The uniaxial stress of Sc2AlGaO6 (P-6m2) is to be brought to -1.60 GPa, within 0.30 GPa, by choosing the strain along [0001] under uniaxial stress. Each run is a PBEsol calculation in Quantum ESPRESSO 7.5. Only -1.6, -0.8, +0.8 and +1.6 % may be used as settings for the runs.

A first calculation at +1.6 % yields 3.34 GPa. The value so far is too high. Since more stretching needs more tensile stress, the next setting to try is +0.8 %, which gives 1.69 GPa. A linear estimate from the last two runs puts the target near -0.80 %. We take the closest setting, -0.8 %, and obtain -1.66 GPa. That lies within the tolerance, and the search is complete after three runs.